The minimum direct gap of 13 crystals that contain tungsten is not yet known. One with 2.2 eV, within 0.1 eV, is wanted. They are calculated one at a time with HSE06@PBE in GPAW 26.7.0. The structures were not relaxed with the method used here. They were relaxed with PBE+D3(BJ) first. The mean atomic mass of each candidate is already known:

| candidate | structure | mean atomic mass (u) |
|---|---|---|
| W2Mo2Te3Se5 | P3m1 | 111.44 |
| W2TeSe3 | P-3m1 | 122.03 |
| WTeSe | Pnma | 130.14 |
| WO2 | R3m | 71.95 |
| WMoTe3S | Cm | 115.77 |
| WSeS | Pm | 98.29 |
| WO2 | P6_3/mmc | 71.95 |
| W4TeS7 | Cm | 90.62 |
| WMoSe3S | Pmn2_1 | 91.46 |
| W4Se5S3 | P3m1 | 102.20 |
| W2TeS3 | P3m1 | 98.58 |
| W2Se3S | P2_1/m | 106.11 |
| W2TeSe3 | C2/m | 122.03 |

The candidates are crystals that contain tungsten. In earlier results for such crystals, a higher mean atomic mass mostly went with a smaller minimum direct gap. This rule guides the search. First comes W2Se3S, with a minimum direct gap of 1.6 eV. The result lies below the target. Next is WO2 (R3m), with a lower mean atomic mass of 71.95 u. It gives 2.2 eV. This is the crystal sought. The search took two runs.